Runs with LDA in GPAW are used to locate the biaxial strain in the (001) plane at which the volume per atom of Pd (fcc) equals 14.032 Å³, within 0.010 Å³. Settings that can be run are limited to -3, -2, -1 and 0 %.

Initial setting −1 %. Result: 14.106 Å³. With the value too high, −3 % is taken next, since stretching a crystal usually gives it more volume. Obtained: 13.945 Å³.

From a linear estimate through the last two points, the target lies at about −1.9 %. The nearest setting available is −2 %, which gives 14.029 Å³. The target was 14.032 Å³, and this result is within tolerance. Done.